Which of the crystals of space group P-4m2 has the wanted band gap

We search 12 crystals of space group P-4m2 for a band gap of 1.57 eV, with a tolerance of 0.08 eV. Candidates are calculated one by one using PBEsol+D3(BJ) in GPAW 26.7.0. Structure relaxation was done separately, with PBE, before these runs.

The mean atomic mass of every candidate is already known and is listed below.

| candidate | mean atomic mass (u) |
|---|---|
| Zn2TeSe | 84 |
| Hg4Te3S | 152 |
| GaAlAs2 | 62 |
| GaAlN2 | 31 |
| GaInP2 | 62 |
| Na2Pb2I3Cl3 | 95 |
| AlInP2 | 51 |
| InAuP2 | 93 |
| RbCd2Hg2As3 | 117 |
| Hg2TeSe | 152 |
| Cd4Te3S | 108 |
| Mg4Te3S | 64 |

Among crystals of space group P-4m2, a higher mean atomic mass has mostly gone with a smaller band gap in earlier results. The search uses this to choose candidates. First we calculate InAuP2: the band gap is 0.00 eV. We need a higher value and therefore a lower mean atomic mass. The next candidate, GaAlN2 (31 u), yields 2.66 eV. A straight line through the last two results puts the target at a mean atomic mass of about 56 u. Of those left, AlInP2 comes nearest (51 u), and it gives 1.51 eV. The search ends with this crystal, which meets the target after three runs.